In this example we wanted to know at which pressure the Fermi velocity of TiSe2 (CdI2 type) reached 4.630 ×10⁵ m/s, within 0.020 ×10⁵ m/s. We answered this with LDA calculations in VASP. We restricted ourselves to 0, 1, 2 and 4 GPa, because no calculations could be carried out at any other setting.

At 0 GPa, the first calculation gave 4.506 ×10⁵ m/s. We had started at one end of the range, and the result there was already too low. Because no setting lay further out on that side, the search could only continue in the other direction. The next run used 2 GPa and returned 4.706 ×10⁵ m/s. We drew a straight line through the last two results. It crossed the target at about 1.2 GPa, so we ran the nearest available setting, 1 GPa, and got 4.623 ×10⁵ m/s. That was close enough, and the search ended here.